The biaxial strain in the (001) plane is varied until the strain normal to the plane of Ge2SiN4 (Cc) lies within 0.09 % of 0.41 %. The strain normal to the plane is obtained with PBEsol in VASP. Only the settings -1.5, -0.75, +0.75 and +1.5 % are available for calculation.

Starting at +0.75 %, the result is -0.47 %.

The search has so far given a value that is too low. We used the fact that a crystal that is stretched in a plane usually gets thinner across it to choose the next setting. That setting is -0.75 %. The result is 0.46 %. The target is met within the tolerance. The search ends with this run.